At which biaxial strain in the (001) plane does the minimum direct gap of AlAs (zinc blende) reach 1.811 eV, to within 0.010 eV? Calculations with SG4 in VASP 6.6.1 answer this. No setting other than -1.5, -0.75, 0, +0.75 and +1.5 % can be run.

The first run, at 0 %, gives 1.920 eV. Too high. The direction is not yet known, so a second run is made at +0.75 %. It gives 1.816 eV. The result is within the tolerance. The search is complete after two runs.